Task: find the biaxial strain in the (0001) plane at which Al2InN3 (P3m1) has a mean nearest-neighbour distance of 1.9144 Å, give or take 0.0010 Å. Each run uses PBEsol in Quantum ESPRESSO 7.5. Only a fixed set of settings is allowed: -3, -1.5, 0, +1.5 and +3 %.

To begin, we take -3 %. This yields 1.9070 Å. The current value is too low. It is known that stretching a crystal usually moves its atoms apart. This points towards -1.5 %, which gives 1.9146 Å. This is within the tolerance, so the search ends.